## Selecting from crystals that contain silicon by density

This search looks for a crystal with a density of 5.0 g/cm³, within 0.1 g/cm³, among 12 crystals that contain silicon. The density is calculated with PET-OMat-S+D3(BJ) in UPET, one candidate at a time. For all candidates, the mean atomic mass is known in advance. It is listed in the following table.

```
candidate          mean atomic mass (u)
Si5GeN8 (I-4)                     23.22
Cu2HgSiTe4 (Aem2)                108.27
SiO2 (P6_322)                     20.03
CdSiBi2 (I-42d)                  139.61
MgZnIn2Si2N6 (P1)                 38.29
Cu4SiCS6 (C2)                     40.55
SiGe5N8 (I-4)                     35.95
SiGeSn2 (R3m)                     84.53
Si4SnC5 (R3m)                     29.11
Si4PbC7 (P-6)                     33.63
Ti3SiO8 (C2/m)                    24.97
TiSi4C5 (R3m)                     22.03
```

Among crystals that contain silicon, a higher mean atomic mass mostly goes with a higher density. The search uses this to choose the next candidate.

The first candidate is Si4PbC7. Its density comes out as 4.3 g/cm³.

The value falls short of the target. A crystal with a higher mean atomic mass is chosen next: Cu4SiCS6, at 40.55 u. It gives 3.9 g/cm³.

The result for Cu4SiCS6 does not follow the rule of thumb. It lies further from the target. Other factors besides the mean atomic mass matter. Since the value is too low, the next crystal needs a higher mean atomic mass. SiGeSn2 has a mean atomic mass of 84.53 u. Its calculated value is 5.0 g/cm³.

The target of 5.0 g/cm³ is met by this crystal. The search stops after three runs.